The question is which pressure brings the mean nearest-neighbour distance of CrAl3O6 (R3) to 1.8797 Å within 0.0008 Å. I calculate this with PBE in VASP. My calculations cover 0, 1.5, 3 and 6 GPa and nothing else.

Starting at 0 GPa, I get 1.8861 Å. The last result was too high. Since pressure usually brings the atoms closer together, the target lies toward 1.5 GPa, and that run gave 1.8820 Å.

Drawing a straight line through the last two results, I expect the target at about 2.3 GPa. At 3 GPa, the nearest setting, I get 1.8780 Å. Between 1.5 GPa and 3 GPa there is no further setting to try, and the target of 1.8797 Å lies between their results. Neither result is within the tolerance, so I report the closer one, 3 GPa, with 1.8780 Å. Linear interpolation suggests the target would be reached at about 2.4 GPa.